### Screening crystals that contain aluminium by band gap

The aim is to find, among 13 crystals that contain aluminium, one with a band gap of 2.95 eV, within 0.10 eV. Candidates are calculated one by one with LDA in SIESTA. The crystal structures were relaxed beforehand with PBEsol.

Known mean atomic mass of the candidates:

| candidate | mean atomic mass (u) |
|---|---|
| Al3GaO6 (R3) | 24.67 |
| Al3B2Sb2As3 (R3m) | 57.09 |
| Ti2AlC (P6_3/mmc) | 33.68 |
| Al2CdS4 (I-4) | 42.09 |
| Al4Co4NiRu (P4/mmm) | 50.34 |
| Al3Ga2As4N (I-4m2) | 53.41 |
| AlInAs2 (R3m) | 72.91 |
| AlInC3N6 (R3c) | 23.81 |
| Al2GaN3 (I-4m2) | 27.62 |
| Al4NiRh2Ir (Pmm2) | 70.58 |
| Al3Pt2 (P-3m1) | 94.22 |
| TiNbAlC (P6_3mc) | 44.94 |
| ScAl5N6 (P3m1) | 21.99 |

For crystals that contain aluminium, earlier results link a higher mean atomic mass to a smaller band gap in most cases, which helps pick the next candidate.

1. For Al3Pt2, the first candidate, the band gap comes out as 0.00 eV.
2. The result falls short of the target, so a crystal with a lower mean atomic mass follows. Al3Ga2As4N, with 53.41 u, gives 0.39 eV.
3. The last result is too low. A lower mean atomic mass points to ScAl5N6 (21.99 u), which gives 2.95 eV.

The result lies within the tolerance, so this is the crystal being sought.